Target: an in-plane stress of −2.1 GPa for Hf (hcp), within 0.4 GPa. Calculations with PET-OMat-S in UPET search over biaxial strain in the (0001) plane. The search is limited to runs at -2, -1, +1 and +2 %.

Run one: +1 %, with 1.9 GPa.

Because more stretching needs more tensile stress, a value that is too high points to −1 %. That setting gives −2.0 GPa.

That meets the target of −2.1 GPa within tolerance. The search stops here, after two runs.